## Which of the crystals that contain tantalum has the wanted elastic constant C33

We look for a crystal among 14 crystals that contain tantalum with an elastic constant C33 of 152 GPa, to within 20 GPa. Each candidate is calculated separately, using PET-MAD-S 1.6 in UPET 0.3.1.

The following table gives the volume per atom for each candidate, as obtained in earlier calculations.

```
candidate     structure  volume per atom (Å³)
TiTaNbC3           P3m1                 10.86
NaLiTa2O4         P-3m1                 10.17
ScTaC2             R-3m                 11.77
TaNb2Si3C6         P3m1                 12.26
TiTaAlRu           P4mm                 15.65
ScTa5             P-62m                 19.06
TaW6             I4/mmm                 16.19
TaN            wurtzite                 12.85
TaRuN            P4/nmm                 11.92
Ta6PtRh          P4/mmm                 17.14
Li2TaNbN2Cl2      P-6m2                 13.16
ZrTaNb4N6          P3m1                 10.88
Ta2AsP            P-6m2                 16.52
TaW2N3              R32                 10.35
```

For crystals that contain tantalum, earlier results suggest that the elastic constant C33 is mostly lower when the volume per atom is larger. The choice of candidates follows this trend. For the first candidate, TiTaNbC3, the calculation gives 397 GPa. That is too high, so the next candidate has a larger volume per atom: TiTaAlRu, with 15.65 Å³. It gives 154 GPa. That settles it after two runs: this crystal is the one we were looking for.